Aim: find which of 13 crystals that contain silicon reaches a transverse speed of sound of 3.49 km/s, give or take 0.04 km/s. Method PBEsol, program VASP, one crystal at a time.

From earlier calculations I already have the volume per atom of each candidate:

| candidate | volume per atom (Å³) |
|---|---|
| ZrTaSi (Ima2) | 17.20 |
| NiSiGe (half-Heusler) | 14.16 |
| Si3Ge2SnN8 (Pm) | 11.90 |
| PdPtSi2 (Pmc2_1) | 14.72 |
| TaPdSi (Pnma) | 14.75 |
| CaLi4MgSi2 (R3m) | 18.26 |
| LuYSi2O7 (C2) | 12.62 |
| Si5GeSn2 (Amm2) | 23.56 |
| BaSi (Cmcm) | 30.46 |
| ZrNbSi2 (R-3m) | 17.72 |
| MgSiS3 (Cc) | 22.16 |
| MgHfSi (P6_3/mmc) | 17.33 |
| ZrSiC2 (P3m1) | 13.18 |

I go by a trend from earlier results for crystals that contain silicon: the ones with a larger volume per atom mostly have a lower transverse speed of sound. First candidate: Si3Ge2SnN8. Its transverse speed of sound comes out as 4.11 km/s. Too high. I switch to a larger volume per atom, choosing ZrNbSi2 at 17.72 Å³: 3.19 km/s. Taking the last two results as a straight line, the target lies at a volume per atom near 15.82 Å³, so I calculate TaPdSi (14.75 Å³) next: 2.75 km/s. For TaPdSi the value went the wrong way despite its volume per atom, so the rule of thumb does not hold every time. The search continues. Since the value is too low, I pick LuYSi2O7, whose volume per atom is smaller at 12.62 Å³. Result: 3.49 km/s. The search ends with LuYSi2O7 at 3.49 km/s, in four runs.